Which of 16 point defects in crystals that contain zinc has a maximum gap near the Fermi level of 1.5 eV, within 0.1 eV? To answer this, we run PBEsol calculations in the unnamed code, one candidate at a time. Earlier calculations give the distance to the site's neighbours of each candidate, as listed below.

| candidate | crystal structure | defect | mean distance to neighbours (Å) |
|---|---|---|---|
| ZnGeAs2 | I-42d | B-doped, cell of 32 atoms | 2.124 |
| MgZn2Hg2Te5 | I-4m2 | Au-doped, cell of 50 atoms | 2.708 |
| MgZn3Te4 | Pmm2 | Cd-doped, cell of 32 atoms | 2.784 |
| Zn2TeSe | P3m1 | I-doped, cell of 36 atoms | 2.809 |
| Mg2Zn5O7 | R3m | Ag-doped, cell of 42 atoms | 2.191 |
| ZnSiP2 | I-42d | In-doped, cell of 32 atoms | 2.489 |
| Zn4SiSnO8 | F-43m | H-doped, cell of 56 atoms | 1.516 |
| ZnCdSi2As4 | I-4 | Tl-doped, cell of 40 atoms | 2.689 |
| ZnAg2SiTe4 | I-4 | Ga-doped, cell of 40 atoms | 2.621 |
| Zn6Te3SeS2 | P31m | Li-doped, cell of 36 atoms | 2.555 |
| ZnSi2SnO7 | C2 | Ge-doped, cell of 33 atoms | 1.762 |
| ZnGeO3 | R3c | Cd-doped, cell of 40 atoms | 2.105 |
| MgZn5O6 | P3m1 | Cl-doped, cell of 36 atoms | 2.418 |
| ZnSe2O5 | Pbcn | Cl-doped, cell of 32 atoms | 2.535 |
| Mg2Zn2Hg3Te7 | Cm | 4.76% Sb | 2.692 |
| Zn3Cd3TeSe5 | P3m1 | I-doped, cell of 36 atoms | 2.929 |

Earlier results for point defects in crystals that contain zinc show that those with a larger distance to the site's neighbours mostly have a smaller maximum gap near the Fermi level. I use this to guide the choice. The first candidate is In-doped ZnSiP2, and its maximum gap near the Fermi level is 1.1 eV. To raise the result, we look for a crystal with a smaller distance to the site's neighbours. Ag-doped Mg2Zn5O7, at 2.191 Å, gives 0.8 eV. Instead of approaching the target, the result for Ag-doped Mg2Zn5O7 moves away from it. So the distance to the site's neighbours is only part of the picture, and we carry on. Because the result is too low, we move to a smaller distance to the site's neighbours and choose Ge-doped ZnSi2SnO7 (1.762 Å). Its result is 2.9 eV. A linear estimate from the last two results points to a distance to the site's neighbours of about 2.048 Å. Cd-doped ZnGeO3 comes closest among those left, with 2.105 Å, and gives 1.5 eV. This matches 1.5 eV within the tolerance, so the search ends here after four runs.